The question is at which pressure the mean nearest-neighbour distance of MgZn2Cd2S5 (R3m) reaches 2.399 Å, within 0.003 Å. Calculations with PBE in VASP 6.6.1 answer it. The only settings that can be computed are 0, 2, 4 and 6 GPa.

The first setting tried is 0 GPa. The calculation gives 2.422 Å. The current value is too high. From physics, pressure usually brings the atoms closer together. The search therefore moves to 2 GPa. This run gives 2.398 Å. This is within the tolerance of the target. The search stops here.